Using r2SCAN in the unnamed plane-wave code, I calculate the formation energy of 12 crystals that contain niobium one by one until one comes to -0.996 eV/atom, within 0.100 eV/atom. Earlier calculations give the volume per atom for each candidate, as listed here.

| candidate | structure | volume per atom (Å³) |
|---|---|---|
| NbAlO4 | Cmc2_1 | 11.934 |
| NbCo6Mo | P-6m2 | 11.405 |
| Nb2CS | P6_3/mmc | 13.814 |
| LiNbO3 | R-3 | 11.137 |
| NbVO4 | P2_1 | 11.044 |
| Ti3NbN4 | P4/mmm | 9.832 |
| TaNb3Se8 | P2/m | 22.470 |
| NbW7 | Cmmm | 16.115 |
| HfNbSi | P3m1 | 19.052 |
| Ta2Nb2VN5 | P-6m2 | 10.403 |
| NbW4 | R-3m | 16.244 |
| Nb4VN5 | I4/mmm | 10.459 |

I choose the candidates using a trend from earlier results: among crystals that contain niobium, the formation energy is mostly higher where the volume per atom is larger.

1. My first calculation is for Nb4VN5, which gives -1.153 eV/atom.
2. This is too low, so I take a crystal with a larger volume per atom next: NbVO4, whose volume per atom is 11.044 Å³. It gives -2.807 eV/atom.
3. The rule of thumb fails for NbVO4, whose result moved away from the target. Clearly volume per atom does not decide everything. I continue. Since the value is too low, I move to NbW4, whose volume per atom is larger at 16.244 Å³. The result is -0.054 eV/atom.
4. The last two results, joined by a straight line, point to a volume per atom of about 14.465 Å³. I pick Nb2CS, the nearest remaining candidate with 13.814 Å³, which gives -0.983 eV/atom.

With this result I have found the crystal I was looking for.